Among 10 crystals that contain hafnium, a crystal with a density of states near the Fermi level within 0.010 states/eV per atom of 0.335 states/eV per atom is sought. Each candidate is calculated in turn with HSEsol, using the unnamed code.

The table below gives the known mean atomic mass of every candidate.

| candidate | structure | mean atomic mass (u) |
|---|---|---|
| Hf2AlSi2 | Immm | 88.03 |
| HfTaVC3 | Imm2 | 74.40 |
| Hf2CN | Pnnm | 95.75 |
| Hf2S | P6_3/mmc | 129.68 |
| HfTaWC3 | Imm2 | 96.55 |
| Hf2C | R-3m | 123.00 |
| Hf2C | CdI2 type | 123.00 |
| HfTaNbC3 | Imm2 | 81.40 |
| Hf4CN2 | I-4m2 | 107.71 |
| Hf2N | CdI2 type | 123.66 |

For crystals that contain hafnium, earlier results indicate that the density of states near the Fermi level is mostly higher where the mean atomic mass is higher. The choice of candidates follows this.

1. The search begins with Hf4CN2. Its density of states near the Fermi level is 0.461 states/eV per atom.
2. Above the target, the search moves to a lower mean atomic mass and takes Hf2AlSi2 (88.03 u). This gives 0.340 states/eV per atom.

This crystal satisfies the tolerance and is the one looked for, and the search concludes after two runs.